## The biaxial strain in the (0001) plane required for a given volume per atom of MoTe2 (P6_3/mmc)

Calculations with rev-vdW-DF2 in VASP 6.6.1 are used to find the biaxial strain in the (0001) plane at which the volume per atom of MoTe2 (P6_3/mmc) comes to 24.624 Å³, allowing a deviation of 0.070 Å³. Only the settings -2, -1, 0, +1 and +2 % are accessible to calculation.

A first calculation at +2 % yields 26.103 Å³. The value obtained so far is too high. Since stretching a crystal usually gives it more volume, the next run is made at +1 %, which gives 25.728 Å³. A linear estimate from the last two results places the target near −1.9 %. The run is therefore made at −2 %, the closest setting available, and yields 24.609 Å³. The deviation from the target is within the tolerance, and the search ends here.

A complete list of the runs, arranged in the order in which they were made, is given below.

| strain (%) | volume per atom (Å³) |
|---|---|
| 2 | 26.103 |
| 1 | 25.728 |
| −2 | 24.609 |